## Tuning the mean nearest-neighbour distance of Al4InAs2P3 (R3m) by biaxial strain in the (0001) plane

For Al4InAs2P3 (R3m), the biaxial strain in the (0001) plane is varied until the mean nearest-neighbour distance comes to 2.4055 Å within 0.0006 Å. Method: GFN1-xTB, program: tblite 0.8.0. No settings other than 0, +0.8, +1.6 and +2.4 % can be run.

A first run at 0 % gives 2.4015 Å.

The value so far is too low. Since stretching a crystal usually moves its atoms apart, the next setting was taken on the side this indicates: +0.8 %, which gave 2.4059 Å.

This is within the tolerance, and the search ends.